# Finding a crystal with a target effective hole mass among crystals of three elements

The question is which of 11 crystals of three elements has an effective hole mass of 1.49 mₑ, within 0.05 mₑ. The effective hole mass was calculated for one candidate at a time, with GLLB-SC in GPAW. These values refer to structures relaxed beforehand with PBE. From earlier calculations, the minimum direct gap is already available for all candidates:

| candidate | minimum direct gap (eV) |
|---|---|
| SiC5N8 (I-4) | 2.06 |
| Ge5SnN8 (F-43m) | 2.43 |
| Zn3SeS2 (P3m1) | 2.56 |
| Ga3As2P (Cm) | 1.17 |
| Si3Ge3N8 (Pm) | 4.98 |
| MgSiAs2 (Pna2_1) | 2.67 |
| SiSn3C4 (P-43m) | 2.42 |
| Ga3InN4 (Pc) | 1.89 |
| Sc3InN4 (C2/m) | 2.86 |
| Al5GaN6 (P3m1) | 5.23 |
| Si6Ge5Sn (Cm) | 0.53 |

Among crystals of three elements, a larger minimum direct gap has generally gone together with a larger effective hole mass in earlier results. The selection here is guided accordingly.

Starting with Ga3InN4, the result is 0.43 mₑ. That is too low, so the next candidate should have a larger minimum direct gap: Si3Ge3N8, at 4.98 eV. It gave 1.47 mₑ. This crystal is therefore the one that was sought.